Here we're looking for the biaxial strain in the (111) plane that gives SiC (zinc blende) a volume per atom of 10.098 Å³, within 0.040 Å³. The calculations are done with PET-OMat-S in UPET 0.3.1. We can only run it at -2, -1, 0, +1 and +2 %, so those are the settings to pick from.

The first run, at 0 %, gives 10.477 Å³. We know that stretching a crystal usually gives it more volume. With the current value too high, the sensible next step is -2 %, and that gives 10.108 Å³. So we're within the tolerance, and that ends the search.